Selection of a crystal by minimum direct gap from crystals of space group R-3c

Which of 14 crystals of space group R-3c has a minimum direct gap of 1.1 eV within 0.2 eV is determined by PBEsol calculations in Quantum ESPRESSO, one candidate at a time. The crystal structures were relaxed beforehand with PBE. The candidates, with their known mean atomic mass:

```
candidate  mean atomic mass (u)
Ga2O3                      37.5
Mg4PdO6                    27.2
Al2O3                      20.4
Sr4PdO6                    50.3
LaAlO3                     42.8
BaMgC2O6                   28.2
YAlO3                      32.8
Rh2O3                      50.8
LiNbO3                     29.6
Ba4PdO6                    68.3
Y2O3                       45.2
ScInO3                     41.6
MgCO3                      16.9
NbCuO3                     40.9
```

Among crystals of space group R-3c, a higher mean atomic mass has mostly gone with a smaller minimum direct gap in earlier results. The search uses this as a guide.

The search begins with ScInO3, at 1.8 eV. The value is above the target. A candidate with a higher mean atomic mass, Y2O3 at 45.2 u, gives 4.5 eV. The result for Y2O3 moved away from the target, against the rule of thumb, so the mean atomic mass does not decide alone. The search continues. To lower the result, Ba4PdO6 is chosen for its higher mean atomic mass of 68.3 u. It gives 1.2 eV. The result is within tolerance, and the search ends with this crystal after three runs.